This search looked for the pressure at which Al2CoRu (P4/mmm) had a volume per atom of 12.528 Å³, within 0.030 Å³. All runs used PBE in GPAW 26.7.0. Runs were limited to 0, 3, 6 and 9 GPa, and the answer was sought among these settings only.

Starting at 6 GPa, the calculation returned 12.331 Å³. So far the value had been too low. It is established that pressure lowers the volume per atom, so 0 GPa was chosen for the next run, and it gave 12.704 Å³. The last two runs, joined by a straight line, pointed to about 2.8 GPa. The next run was therefore made at 3 GPa, the nearest available setting, and gave 12.511 Å³. The value fell within the tolerance around the target of 12.528 Å³, which ended the search.